A prescribed lattice parameter c for HfTiPb2O6 (I4mm) and the pressure required to reach it

The pressure at which the lattice parameter c of HfTiPb2O6 (I4mm) attains 8.1087 Å, to within 0.0200 Å, is to be determined. For this purpose, calculations are carried out with CHGNet 0.3.0 using the chgnet package. The settings open to calculation are restricted to 0, 2.5, 5 and 7.5 GPa.

A value of 8.5112 Å results from the first run, at 0 GPa.

Because the current result is too high and pressure usually shortens the lattice parameters, the search proceeds to 5 GPa. The value found there is 8.1793 Å.

A further step in the same direction is needed, and the run at 7.5 GPa gives 8.1089 Å.

The tolerance is thereby met, and no further runs are needed.